# Minimum direct gap as a selection criterion for crystals that contain selenium

From a set of 15 crystals that contain selenium, a crystal with a minimum direct gap of 0.9 eV is sought, with a tolerance of 0.1 eV. The minimum direct gap is computed for one candidate at a time using PBE in GPAW. All calculations were performed on structures that had been relaxed beforehand with PBEsol. The known values of mean atomic mass for the candidates are given below.

```
candidate   structure  mean atomic mass (u)
Pb4TeSe2S          Cm                   143
Zn4SeS3            Pm                    55
VCu3Se4         P-43m                    70
GeSnTeSe          R3m                    99
Mg3Zn3Se5S       P3m1                    58
NaY3TeSeS3        P-6                    66
AlGaIn2Se6         P1                    80
Sr2PtSeO6        C2/m                    55
MgCdSeS          Pmm2                    62
Ag2Se            Cmcm                    98
Li2TaNbSe6         R3                    76
GeSe              R3m                    76
NbTl3Se2S2       Fmm2                   116
ZnSe2            Pa-3                    74
BaSeO              Cc                    77
```

In earlier results for crystals that contain selenium, those with a higher mean atomic mass have mostly shown a smaller minimum direct gap. The search makes use of this relation when selecting candidates. The first calculation is carried out for Li2TaNbSe6 and yields a minimum direct gap of 0.7 eV. Since the result falls short of the target, the next candidate should have a lower mean atomic mass. VCu3Se4, at 70 u, is selected and yields 1.2 eV. A linear estimate from the two most recent results puts the target near a mean atomic mass of 74 u. The nearest remaining candidate is ZnSe2 (74 u), which yields 0.9 eV. With this result the search is complete after three runs. The crystal matches 0.9 eV within the tolerance.